The task is to find which of 11 crystals that contain antimony has an elastic constant C33 of 59 GPa, within 3 GPa. The elastic constant C33 is calculated for one candidate at a time with PET-OMat-S in UPET.

Values of mean nearest-neighbour distance for each candidate, from earlier calculations, are listed below.

```json
[
  {"candidate": "LaTi2SbO6", "structure": "R3", "mean nearest-neighbour distance (Å)": 2.0711},
  {"candidate": "Cu2Ru2SbAs", "structure": "P4mm", "mean nearest-neighbour distance (Å)": 2.5029},
  {"candidate": "In4AuSb5", "structure": "R3m", "mean nearest-neighbour distance (Å)": 2.8212},
  {"candidate": "ZnGeSb2", "structure": "I-42d", "mean nearest-neighbour distance (Å)": 2.6715},
  {"candidate": "Ga4In4BiSb3As4", "structure": "R3m", "mean nearest-neighbour distance (Å)": 2.5928},
  {"candidate": "Ga4B3Sb7", "structure": "R3m", "mean nearest-neighbour distance (Å)": 2.4462},
  {"candidate": "AlGa2SbAs2", "structure": "P3m1", "mean nearest-neighbour distance (Å)": 2.5184},
  {"candidate": "AlGa2In3Sb6", "structure": "P31m", "mean nearest-neighbour distance (Å)": 2.7463},
  {"candidate": "Al3BiSbAs", "structure": "P3m1", "mean nearest-neighbour distance (Å)": 2.6108},
  {"candidate": "Al3Ga3Sb5P", "structure": "P3m1", "mean nearest-neighbour distance (Å)": 2.6133},
  {"candidate": "LiSbTe2", "structure": "R3m", "mean nearest-neighbour distance (Å)": 2.8309}
]
```

For crystals that contain antimony, earlier results indicate that a larger mean nearest-neighbour distance mostly goes with a lower elastic constant C33. The next candidate is chosen on this basis.

The search starts with ZnGeSb2, which gives 63 GPa. Above target. Next is AlGa2In3Sb6, with a larger mean nearest-neighbour distance (2.7463 Å). Result: 83 GPa. Contrary to expectation, AlGa2In3Sb6 lies further from the target. Factors other than the mean nearest-neighbour distance evidently matter, and the search goes on. Since the value is above the target, LiSbTe2 is chosen next for its larger mean nearest-neighbour distance of 2.8309 Å. It yields 17 GPa. Fitting a straight line to the last two points, the target corresponds to a mean nearest-neighbour distance near 2.7771 Å. In4AuSb5, at 2.8212 Å, is the nearest candidate left and yields 60 GPa. Result: In4AuSb5, with 60 GPa. The target of 59 GPa is met after four runs.